Among 11 crystals of space group Pmm2, one with a maximum zone-centre phonon frequency without LO shift of 272.77 cm⁻¹ is sought. The tolerance is 4.00 cm⁻¹. Candidates are calculated one after the other with EAM in LAMMPS 22 Jul 2025.

Earlier calculations give the mean nearest-neighbour distance of each candidate. The table lists them.

| candidate | mean nearest-neighbour distance (Å) |
|---|---|
| Ag7Au | 2.8599 |
| Fe2NiPd | 2.5594 |
| Fe3Pd5 | 2.6062 |
| FeCo2Pt | 2.4995 |
| FeCo2Ni | 2.5008 |
| Fe3NiPdPt | 2.5448 |
| FeCo2Pd | 2.5475 |
| Co6NiPt | 2.4924 |
| CoCu5AgPt | 2.5427 |
| ZrPd6Mo | 2.7851 |
| FeNi2Pd | 2.5284 |

Among crystals of space group Pmm2, a larger mean nearest-neighbour distance mostly goes with a lower maximum zone-centre phonon frequency without LO shift. Earlier results show this. The choice of candidate follows from it. A first calculation for Fe3NiPdPt gives 261.97 cm⁻¹. The result is too low. Next comes FeCo2Ni, with a smaller mean nearest-neighbour distance of 2.5008 Å. Its value is 307.52 cm⁻¹. A linear estimate from the last two results points to a mean nearest-neighbour distance near 2.5344 Å. The closest candidate left is FeNi2Pd, with 2.5284 Å. Its result is 277.01 cm⁻¹. Linear estimate: the target lies at a mean nearest-neighbour distance of about 2.5322 Å. Among those left, CoCu5AgPt is closest, with 2.5427 Å. It gives 263.12 cm⁻¹. No crystal was found. By the guiding rule, the mean nearest-neighbour distance should lie between 2.5284 Å and 2.5427 Å. None of the remaining candidates has a mean nearest-neighbour distance in that window. The nearest value was 277.01 cm⁻¹, for FeNi2Pd. The target was 272.77 cm⁻¹.